We want to find the biaxial strain in the (001) plane at which ZnAlGaS4 (I-4) has a mean nearest-neighbour distance of 2.291 Å, give or take 0.001 Å. To find it, we run MACE-MPA-0 in MACE 0.3.16. The set of possible runs is limited to -2.4, -1.2, 0, +1.2 and +2.4 %.

We start at +1.2 % and get 2.304 Å. The value so far is too high. We know that stretching a crystal usually moves its atoms apart, so the next setting should lie on the side that corrects this. That points to -1.2 %, which gives 2.295 Å.

Using a straight line through the two latest runs, we'd expect the target at about -2.3 %. We run the nearest setting, -2.4 %, and get 2.290 Å. This is close enough to the target of 2.291 Å, and we can stop.